Screening crystals that contain aluminium for a wanted mean nearest-neighbour distance

Goal: among 14 crystals that contain aluminium, find one with a mean nearest-neighbour distance of 1.7464 Å (tolerance 0.0400 Å). Each candidate is calculated separately in Quantum ESPRESSO at the PBE level. Known mean atomic masses of the candidates:

| candidate | structure | mean atomic mass (u) |
|---|---|---|
| Al3Ni2Cu3 | P-6m2 | 49 |
| AlGaIn2O4 | P-31m | 49 |
| Al3BAs2P2 | Pmm2 | 38 |
| TiAl | R-3m | 37 |
| LiAlSiGeO6 | C2 | 23 |
| Al4CoNi2Pt | I4/mmm | 60 |
| Al2InSbAs2 | Cm | 73 |
| LuAl3O6 | R3 | 35 |
| AlMo | P4/mmm | 61 |
| AlCu2Au | Heusler | 88 |
| TiTa2NbAl12 | Pmmm | 52 |
| ScAl2InO6 | R3 | 31 |
| V3AlO6 | R3 | 28 |
| AlGaPN | Pmm2 | 35 |

Among crystals that contain aluminium, a higher mean atomic mass mostly goes with a larger mean nearest-neighbour distance, according to earlier results. The choice follows this. Run 1 is TiAl. Result: 2.8664 Å. To bring the value down, V3AlO6 is chosen (mean atomic mass 28 u, lower). Result: 1.7449 Å. This is the crystal that was looked for, so the search stops here.